Calculations with CHGNet 0.3.0, carried out in the chgnet package, are used to find the biaxial strain in the (001) plane at which BaCu2O2 (I4_1/amd) has a volume per atom of 17.053 Å³, to within 0.030 Å³. At settings other than 0, +1, +2 and +3 %, no runs could be done.

Starting at 0 %, one obtains 16.850 Å³.

The current result is too low, and stretching a crystal usually gives it more volume. This fixes the side on which the next setting is chosen. At +2 % the calculation gives 17.251 Å³.

A straight line through the last two runs reaches the target at about +1.0 %. The nearest available setting is +1 %, which gives 17.058 Å³.

This result is close enough to the target of 17.053 Å³, so the search stops here, after three runs in total.